Find the biaxial strain in the (0001) plane for which the phonon-limited electron mobility at 300 K normal to the strained plane of WTeS (R3m) equals 290.87 cm²/(V s), within 2.00 cm²/(V s). The calculations use r2SCAN+D3(BJ) and run in VASP. The mobility also draws on other calculations: HSE06 bands from VASP, and GGA electron–phonon couplings from Quantum ESPRESSO. The allowed settings are -1.5, -1, -0.5 and 0 %. We cannot run a calculation at any other setting.

The first run is at 0 %. It gives 279.72 cm²/(V s). The first run used a setting at one end of the range, and its value is too low. Only settings on one side remain. The next run uses -1 %. It gives 306.89 cm²/(V s). Draw a straight line through the last two results. It meets the target near -0.41 %. We run at -0.5 %, the closest setting. The result is 291.34 cm²/(V s). The result lies within the tolerance. We are done after three runs.